The task is to find which of 11 crystals that contain nitrogen has a maximum zone-centre phonon frequency without LO shift of 671.8 cm⁻¹, within 30.0 cm⁻¹. We calculate the maximum zone-centre phonon frequency without LO shift for one candidate at a time with PBEsol in the unnamed plane-wave code. For each candidate, the mean nearest-neighbour distance is known from previous calculations:

\begin{tabular}{lr}
\hline
candidate & mean nearest-neighbour distance (Å) \\
\hline
TiTaCN (Pmm2) & 2.19 \\
Zr2RuN3 (P-3m1) & 2.20 \\
ZrNb2CN2 (Imm2) & 2.20 \\
Ca6SiBiN2 (Fm-3m) & 2.59 \\
Sc3InN4 (P4/mmm) & 2.22 \\
HfTi2C2N (I4mm) & 2.11 \\
ThCN (C2/m) & 1.98 \\
Ti3VAl2N2 (P3m1) & 2.22 \\
Sc2GaInN4 (R-3m) & 2.21 \\
HfNbN2 (Pmm2) & 2.23 \\
Hf2SiN4 (P-3m1) & 1.88 \\
\hline
\end{tabular}

Among crystals that contain nitrogen, a larger mean nearest-neighbour distance mostly goes with a lower maximum zone-centre phonon frequency without LO shift, according to earlier results. That helps us decide which candidate to try. We start with Zr2RuN3, which gives 588.6 cm⁻¹. To bring the result up, we choose TiTaCN, whose mean nearest-neighbour distance of 2.19 Å is smaller. Its result is 617.8 cm⁻¹. That is too low, so we move to a crystal with a smaller mean nearest-neighbour distance: ThCN, at 1.98 Å. It gives 1840.2 cm⁻¹. The value is above the target, so we go to a larger mean nearest-neighbour distance. HfTi2C2N, with 2.11 Å, gives 687.9 cm⁻¹. With this result, the crystal we were after has been found.